For Zn3Cd2Se2S3 (R3m), the aim was to find the biaxial strain in the (0001) plane at which the band gap reaches 1.307 eV, to within 0.004 eV. The calculations were made with WC in SIESTA 5.4.2. Before these calculations, the structures were relaxed with LDA. Please keep in mind that the runs are restricted to -1.6, -0.8, 0, +0.8 and +1.6 %.

At 0 %, the first calculation gave 1.368 eV. The result is too high, but a single run cannot indicate the direction. A second run at +0.8 % gave 1.383 eV. This step went in the wrong direction, so I tried -0.8 % on the other side. The result was 1.343 eV. Drawing a straight line through the last two results, one arrives at about -2.24 %. The closest setting available is -1.6 %, and it gave 1.306 eV. With this result the target is met within the tolerance, after four runs.

Below is a table of all the runs mentioned, kept in their original order.

```
strain (%),band gap (eV)
0,1.368
0.8,1.383
-0.8,1.343
-1.6,1.306
```